Choice of biaxial strain in its plane for a target work function in Nb2PdTe6 (single layer)

Task: find the biaxial strain in its plane that brings the work function of Nb2PdTe6 (single layer) to 4.773 eV (tolerance 0.008 eV). Method: r2SCAN, program: VASP. The calculations are restricted to the settings -1.5, -0.75, 0, +0.75 and +1.5 %.

At 0 %, the first run yields 4.861 eV. This is too high. One run does not show which way to go, so a second run is made at +0.75 %. It gives 4.894 eV.

From the last two runs, a straight line puts the target near -2.00 %. Taking the closest setting, -1.5 %, gives 4.775 eV. The tolerance is met, so no further run is needed.

The runs described above are listed below in the order in which they were made.

```
strain (%)  work function (eV)
0                        4.861
0.75                     4.894
-1.5                     4.775
```